The search concerns 15 crystals that contain manganese. The aim is to find one with a volume per atom of 13.7 Å³ ± 0.5 Å³, calculating the candidates one at a time with r2SCAN in GPAW 26.7.0. The candidates and their known mean atomic masses are listed here.

| candidate | structure | mean atomic mass (u) |
|---|---|---|
| MnCo2Ge | Heusler | 61 |
| MnPtSb | half-Heusler | 124 |
| MnHO2 | P2_1/c | 22 |
| MnPtSb | P4_2/mmc | 124 |
| MgMn | CsCl type | 40 |
| Mn3Si | Fm-3m | 48 |
| RbMnF3 | cubic perovskite | 39 |
| Sr2MnO4 | I4/mmm | 42 |
| KMnBi | P4/nmm | 101 |
| Mn2B | I4/mcm | 40 |
| Mn3PtO | P-4m2 | 75 |
| MnFeBi | P-62m | 107 |
| MnNi | CsCl type | 57 |
| MnGeO3 | R3c | 35 |
| MnRh | CsCl type | 79 |

Previous results for crystals that contain manganese relate the two properties. Those with a higher mean atomic mass mostly have a larger volume per atom, and this directs the choice.

For the first candidate, MnNi, the calculated volume per atom is 12.6 Å³. The result falls short of the target. The next candidate should have a higher mean atomic mass, and MnCo2Ge, at 61 u, is chosen. It yields 11.6 Å³. The value for MnCo2Ge went against the rule of thumb, away from the target. This shows that the mean atomic mass does not account for everything. The search carries on. A value below the target calls for a higher mean atomic mass. The choice is Mn3PtO, whose mean atomic mass is 75 u, and its result is 13.6 Å³. This crystal fulfils the condition. The search ends after three runs.